## On the mean nearest-neighbour distance of crystals that contain indium and the search for a target value

A crystal with a mean nearest-neighbour distance of 2.203 Å within 0.030 Å is sought among 10 crystals that contain indium. The calculations, performed one candidate at a time, employ PET-OMat-S in UPET.

The following table gives the known mean atomic mass for all candidates.

```
candidate            mean atomic mass (u)
InNiCu2 (P4/mmm)                     75.2
Ga4InBi5 (R3m)                      143.9
Al3Ga2InAs2P4 (Cm)                   50.7
Cs2InBiBr6 (Fm-3m)                  106.9
In5Ni3Sn3Sb (Amm2)                  102.3
In5As3P2 (Imm2)                      86.1
Sc5Al2InN8 (I-4m2)                   31.6
Al2In2SbAs2P (Cmmm)                  73.3
YScIn2N4 (I-4m2)                     52.4
Sc8Al2GaInN12 (P-1)                  31.9
```

Within crystals that contain indium, a higher mean atomic mass has mostly been found together with a larger mean nearest-neighbour distance in previous results, and this observation informs which candidate is examined next.

1. We begin with YScIn2N4, for which the mean nearest-neighbour distance comes out as 2.286 Å.
2. This result is too high, so a crystal with a lower mean atomic mass is chosen next: Al3Ga2InAs2P4, with a mean atomic mass of 50.7 u. It gives 2.415 Å.
3. Contrary to the rule of thumb, Al3Ga2InAs2P4 moved the result away from the target. Evidently the mean atomic mass does not account for everything, and the search goes on. With the result too high, Sc5Al2InN8 is selected for its lower mean atomic mass (31.6 u). Its calculated value is 2.013 Å.
4. Drawing a straight line through the last two points, the target corresponds to a mean atomic mass near 40.6 u. Of those left, Sc8Al2GaInN12 is closest at 31.9 u, and its result is 2.187 Å.

With this result, the desired crystal has been found after four runs in total.